### Matching a wanted minimum direct gap among sheets that contain bromine

The question is which of 12 sheets that contain bromine has a minimum direct gap of 0.600 eV, within 0.100 eV. The minimum direct gap is calculated with PBE+D3(BJ) in GPAW, for one candidate at a time.

The table below lists the mean nearest-neighbour distance of each candidate. These values come from earlier calculations.

| candidate | form | mean nearest-neighbour distance (Å) |
|---|---|---|
| SbBrO | 2 layers | 2.55 |
| Bi2I5Br | single layer | 3.02 |
| MgBr2 | 4 layers | 2.67 |
| Pt2PBr | single layer | 2.46 |
| MgIBr | 3 layers | 2.77 |
| PtPBr | 2 layers | 2.48 |
| Bi2I3Br3 | 2 layers | 2.96 |
| MgCdBr2Cl2 | 3 layers | 2.60 |
| Zn2PBr | turned 180°, Br over P | 2.36 |
| MgGeBr6 | single layer | 2.54 |
| NaBiAsBr | single layer | 2.73 |
| CdBr2 | 2 layers | 2.79 |

Earlier results for sheets that contain bromine show that those with a larger mean nearest-neighbour distance mostly have a larger minimum direct gap. This guides the choice.

First, MgIBr is calculated. The result is 3.319 eV. The value is too high. So the search moves to a smaller mean nearest-neighbour distance. The next candidate is Zn2PBr (2.36 Å), which gives 0.163 eV. A linear estimate from the last two results places the target near a mean nearest-neighbour distance of 2.42 Å. The closest remaining candidate is Pt2PBr (2.46 Å). It gives 1.040 eV. The wanted mean nearest-neighbour distance lies between 2.36 Å and 2.46 Å, judging by the results and the rule that guided the search. No untried candidate falls in this range. The search therefore ends here, after three runs. The closest value was 0.163 eV, for Zn2PBr.